Target effective hole mass in crystals that contain tellurium: candidate search

Which of 12 crystals that contain tellurium has an effective hole mass of 0.227 mₑ, within 0.010 mₑ? The effective hole mass is calculated with LDA in VASP 6.6.1 for one candidate at a time. Previously calculated minimum direct gaps of the candidates are as follows.

| candidate | minimum direct gap (eV) |
|---|---|
| Zn3Cd2Te4Se (Imm2) | 0.743 |
| Zn4TeSe2S (Amm2) | 0.562 |
| Ga4TeSe2S (P3m1) | 0.529 |
| Mg3Te2Se (P3m1) | 1.796 |
| Zn3Te2Se (I-4m2) | 1.046 |
| Zn4Te3Se (P-43m) | 1.040 |
| Zn3TeSeS (Imm2) | 1.066 |
| Mg2Zn3Te4Se (Imm2) | 1.353 |
| MgTe (zinc blende) | 2.389 |
| Mg6Te4SeS (P3) | 1.919 |
| Mg5CdTe6 (C2) | 1.132 |
| Ga2TeSe (P-3m1) | 0.351 |

Among crystals that contain tellurium, a larger minimum direct gap mostly goes with a larger effective hole mass, according to earlier results. The search uses this.

The search begins with Mg5CdTe6, which gives 0.477 mₑ. A candidate with a smaller minimum direct gap should bring the value down. The next one is Ga2TeSe, whose minimum direct gap is 0.351 eV, and it gives 0.116 mₑ. The last two results, joined by a straight line, place the target near a minimum direct gap of 0.591 eV. Zn4TeSe2S, with 0.562 eV, is closest of those left. Result: 0.208 mₑ. That is too low. Next comes a crystal with a larger minimum direct gap: Zn3Cd2Te4Se, at 0.743 eV. It gives 0.163 mₑ. Zn3Cd2Te4Se moves the value away from the target. The rule of thumb fails here, and minimum direct gap is not the only factor. The search continues. A crystal with a larger minimum direct gap was required, since the result was too low. For Zn3Te2Se, with 1.046 eV, the calculation yielded 0.182 mₑ. Below target. Zn3TeSeS, whose minimum direct gap is larger at 1.066 eV, gives 0.228 mₑ. This is the crystal that was sought. The search ends.